Screening crystals with the cubic perovskite structure for a wanted value of band gap

The task is to pick from 12 crystals with the cubic perovskite structure one whose band gap is 1.6 eV, to within 0.1 eV. I run vdW-DF-C09 calculations in SIESTA 5.4.2 for one candidate after another. From earlier calculations, the candidates have the following formation energies.

\begin{tabular}{lr}
\hline
candidate & formation energy (eV/atom) \\
\hline
LuGaO3 & -2.66 \\
SrSnO3 & -2.39 \\
SrCoO3 & -2.17 \\
PbZrO3 & -2.70 \\
BaSnO3 & -2.57 \\
SrFeO3 & -2.48 \\
PbTiO3 & -2.60 \\
YGaO3 & -2.82 \\
SnPbO3 & -1.48 \\
LaGaO3 & -3.02 \\
HfPbO3 & -2.77 \\
SrIrO3 & -1.90 \\
\hline
\end{tabular}

In earlier results for crystals with the cubic perovskite structure, the band gap is mostly smaller when the formation energy is higher. This tells me which candidate to try.

I start with SnPbO3, whose band gap comes out as 0.7 eV.

The value is too low, so the next candidate is SrCoO3, with a lower formation energy of -2.17 eV/atom. It yields 0.0 eV.

The result for SrCoO3 moved away from the target, against the rule of thumb. So the formation energy is not all that counts, and I continue the search. To bring the value up I need a lower formation energy, so I calculate PbZrO3 (-2.70 eV/atom) and find 2.3 eV.

Linear estimate: a formation energy of about -2.54 eV/atom. Among the remaining crystals BaSnO3 is closest, with -2.57 eV/atom, and I find 0.3 eV.

I draw a straight line through the last two results. It meets the target at a formation energy near -2.65 eV/atom, so I take LuGaO3, with -2.66 eV/atom, and get 2.9 eV.

To bring the value down I need a higher formation energy, so I calculate PbTiO3 (-2.60 eV/atom) and find 1.6 eV.

This crystal is the answer, and I need no further candidates.